Using PET-OMAD-S as run in UPET, calculations are performed for ZrN (rock salt) at several values of the share of Zr replaced by Hf until its linear thermal expansion coefficient at 300 K lies within 0.07 ×10⁻⁶/K of 5.86 ×10⁻⁶/K. Only the settings 0, 25, 50, 75 and 100 % are available for the runs.

Starting at 25 %, the calculation returns 6.53 ×10⁻⁶/K. With the value above the target and only one run available, it is not clear in which direction to proceed, so the setting is tried at 50 % as well. This gives 6.30 ×10⁻⁶/K. A linear estimate from the last two points puts the target at roughly 98 %. The next run is therefore made at 100 %, the nearest available setting, and gives 5.40 ×10⁻⁶/K. The last two runs define a straight line that crosses the target at about 74 %. Of the available settings, 75 % is closest, and it yields 5.85 ×10⁻⁶/K. The value now agrees with the target of 5.86 ×10⁻⁶/K within the tolerance, and the search is complete after four runs.